Find the strain along [0001] under uniaxial stress that brings the density of SiC (wurtzite) to 3.375 g/cm³ within 0.008 g/cm³. Calculations use Tersoff in LAMMPS 22 Jul 2025. The runs are restricted to -3, -1.5, 0, +1.5 and +3 %, and no other settings are available.

Run 1 at +3 %: 3.219 g/cm³. So far the result is too low, and stretching a crystal usually lowers its density. This points to +1.5 %, where we obtain 3.260 g/cm³. A straight line through the last two runs reaches the target at about −2.7 %. The nearest available setting is −3 %, which gives 3.372 g/cm³. That lies within the tolerance, and the search is complete after three runs.